Matching a target effective hole mass within crystals that contain yttrium

Which of 14 crystals that contain yttrium has an effective hole mass of 0.332 mₑ, within 0.060 mₑ? Runs with LAK in VASP test one candidate at a time. The crystal structures were relaxed beforehand with PBE, a different method. Table: band gap for each candidate, from earlier calculations.

| candidate | structure | band gap (eV) |
|---|---|---|
| YScAl2N4 | Pmm2 | 1.5 |
| Y2AlGa3In2N8 | Pm | 1.5 |
| YScAlN3 | P3m1 | 1.0 |
| Y2Sc3N5 | I4/mmm | 0.6 |
| LaLu2YO6 | R32 | 4.8 |
| YAlN2 | I4_1/amd | 1.8 |
| YScAlGaN4 | P2/m | 1.4 |
| YInN2 | I4_1/amd | 1.8 |
| YSc2InN4 | I-4m2 | 1.4 |
| Y2TaNbO8 | C2 | 4.2 |
| Y4TeSeO4 | Cmmm | 2.1 |
| Y2Sc4GaN7 | R3m | 0.8 |
| La4Y2O9 | C2/m | 4.4 |
| Y4AlGa3N8 | Pm | 1.5 |

Guide for the search: in earlier results for crystals that contain yttrium, the effective hole mass is mostly larger where the band gap is larger. YSc2InN4 is calculated first. The effective hole mass is 0.444 mₑ. Too high. So the next candidate has a smaller band gap. This is YScAlN3, at 1.0 eV. Result: 0.459 mₑ. YScAlN3 moved the value away from the target, against the rule of thumb. The band gap alone does not decide the result. The search continues. Because the last value is too high, the next candidate should have a smaller band gap. Y2Sc4GaN7, at 0.8 eV, is chosen and yields 0.622 mₑ. The result of Y2Sc4GaN7 contradicts the rule of thumb. It lies further from the target. The band gap is not the only factor. The search goes on. Since the value exceeded the target, the next candidate was chosen with a smaller band gap. The calculation for Y2Sc3N5 (0.6 eV) yielded 0.383 mₑ. This is the crystal we were looking for. No further candidate is needed.